### Screening films with (010) faces for a given ionisation energy

The goal is a crystal with an ionisation energy of 7.3 eV. A deviation of up to 0.1 eV is accepted. There are 10 films with (010) faces to choose from. We calculate them one by one with HSE06@PBE in GPAW. The crystal structures had been relaxed with PBEsol before these calculations.

For each candidate, the band gap is known from earlier work. The table collects these results.

| candidate | crystal structure | film | band gap (eV) |
|---|---|---|---|
| Na2Zn2S3(010) | P2_1/c | 10.6 Å | 3.46 |
| SnSiO4(010) | P2_1/c | 4.6 Å | 3.74 |
| YTlBr4(010) | Cmmm | 20.9 Å | 4.06 |
| Pb3TeSe2(010) | P2_1/m | 4.4 Å | 1.87 |
| GeSnS2(010) | Cm | 5.9 Å | 0.84 |
| AlGaInP3(010) | Imm2 | 5.9 Å | 1.03 |
| MgZn3O4(010) | Cm | 4.9 Å | 3.63 |
| BiSbSe3(010) | Cc | 11.2 Å | 1.49 |
| Al2SiGeO7(010) | Cm | 3.9 Å | 2.96 |
| K4C4S3N4O(010) | – | 13 Å, O at the surface | 5.32 |

Earlier work on films with (010) faces shows a trend. A larger band gap mostly comes with a higher ionisation energy. The next candidate is chosen with this in mind.

1. SnSiO4(010) is calculated first. It gives 9.3 eV.
2. This is too high. So a crystal with a smaller band gap is next: BiSbSe3(010), with a band gap of 1.49 eV. It gives 5.3 eV.
3. The last two results define a straight line. It meets the target at a band gap of about 2.61 eV. Al2SiGeO7(010), at 2.96 eV, is nearest among those left. It yields 7.1 eV.
4. By a straight line through the last two results, the target needs a band gap of about 3.12 eV. We pick Na2Zn2S3(010), whose band gap of 3.46 eV is closest. It gives 5.8 eV.
5. The calculation for Na2Zn2S3(010) moved away from the target. So the rule based on the band gap does not always hold. The search proceeds. Since the result is too low, MgZn3O4(010) comes next. Its band gap of 3.63 eV is larger. The calculation gives 7.3 eV.

This crystal meets the target of 7.3 eV. No more candidates need testing.